Using PBEsol+D3 in SIESTA 5.4.2, we will search for the pressure at which the mean nearest-neighbour distance of CaS (rock salt) comes to 2.761 Å, allowing a deviation of 0.002 Å. Before you choose, check which settings are available. The calculations exist only for 0, 1, 2 and 3 GPa.

The first calculation, at 2 GPa, gives 2.774 Å.

So far the value is too high. Since pressure usually brings the atoms closer together, the next setting should lie on the side this points to, so we try 3 GPa. It gives 2.761 Å. That is within the tolerance, so 3 GPa is the answer, with 2.761 Å after two runs.